Finding which of the 12 crystals that contain oxygen has a volume per atom of 8.92 Å³, within 0.30 Å³, meant calculating the candidates one after the other, which I did with MACE-MPA-0 in MACE 0.3.16. Below is a table of the candidates with their mean atomic mass, known in advance.

```
candidate   structure  mean atomic mass (u)
NaYO2        P6_3/mmc                 35.97
Ba3GaO5        I4/mcm                 62.41
K4BiAsO5         Amm2                 47.30
PbSbPO6          P312                 50.66
Li2PbSb2O7     I4/mmm                 48.05
Al2Ga2CO4          Cc                 29.94
MnCO3            R-3c                 22.99
YTaO4          P2_1/c                 55.64
LiAl5O8          Pmna                 19.27
Ti3NbO8          C2/m                 30.37
CaZn5O6            Cm                 38.58
Sc2ZrPbO6       I-42m                 48.43
```

The choice was guided by earlier results for crystals that contain oxygen, where those with a higher mean atomic mass mostly also have a larger volume per atom.

The first candidate was Ti3NbO8, with a volume per atom of 11.16 Å³. That is too high, so next I took a crystal with a lower mean atomic mass: MnCO3, whose mean atomic mass is 22.99 u. It gave 10.99 Å³. Being too high, the result pointed to a crystal with a lower mean atomic mass. That was LiAl5O8, at 19.27 u, with a result of 9.13 Å³. That matches 8.92 Å³, so this crystal is the one the search was after.